We search for the biaxial strain in the (100) plane that sets the volume per atom of TaW3O8 (Pmmm) to 11.045 Å³ within 0.010 Å³. Each run uses PBEsol in SIESTA. Calculations are available only at -2.25, -1.5, -0.75 and 0 %.

The first run, at -2.25 %, gives 10.874 Å³. The current result is too low. It is known that stretching a crystal usually gives it more volume. This points to -0.75 %, which yields 11.045 Å³. The target, 11.045 Å³, is thus met within the tolerance. In total the search took two runs.